**Band gap among crystals of three elements**

We calculate the band gap of 9 crystals of three elements one after the other with WC in GPAW, until a value lies within 0.100 eV of 1.159 eV. Lattice parameters and atomic positions were fixed at the values from a PBEsol relaxation.

Already available is the mean atomic mass of every candidate, as shown below.

| candidate | structure | mean atomic mass (u) |
|---|---|---|
| Fe9Ni2Pt | P4/mmm | 67.92 |
| GaInO3 | R-3 | 46.51 |
| ZnCd2Se3 | P3m1 | 87.85 |
| AlGa3P4 | Amm2 | 45.01 |
| Co7IrSi4 | Pmm2 | 59.76 |
| BaCu2O2 | I4_1/amd | 59.28 |
| ScAlO3 | C2/m | 23.99 |
| TiTa2N3 | I4/mmm | 75.30 |
| NaNO2 | Imm2 | 17.25 |

Among crystals of three elements, a higher mean atomic mass has mostly gone with a smaller band gap in earlier results, and the search uses this as a guide. The first candidate is GaInO3, with a band gap of 1.670 eV. To bring the value down, BaCu2O2 is chosen for its higher mean atomic mass of 59.28 u. It yields 1.297 eV. Joining the last two results by a straight line gives a mean atomic mass of roughly 64.00 u. Among those left, Fe9Ni2Pt is nearest at 67.92 u. It yields 0.000 eV. From a straight line through the last two points, the target lies at a mean atomic mass of about 60.20 u, so Co7IrSi4, the nearest remaining candidate at 59.76 u, is next and gives 0.000 eV. With four runs completed, the results and the guiding rule narrow the mean atomic mass of the wanted crystal to the range from 59.28 u to 59.76 u. The candidate list contains no untried crystal in this range, so the search ends here. The nearest result was 1.297 eV, for BaCu2O2.